Calculations in the unnamed plane-wave code with r2SCAN are used here. They should find the pressure at which GaN (zinc blende) reaches a band gap of 2.10 eV, within 0.01 eV. The choice of settings is fixed. Calculations can be done at -2, -1, 0, 0.3, 0.7, 1.5, 3, 5, 7.5 and 10 GPa, and at no other values.

At 0 GPa, the first run gives 2.17 eV. Above target. To learn which way to move, a second run is made at 1.5 GPa. It gives 2.22 eV. A straight line through the last two runs reaches the target near -2.10 GPa. The closest available setting is -2 GPa. It gives 2.10 eV. This is within the tolerance. The search ends.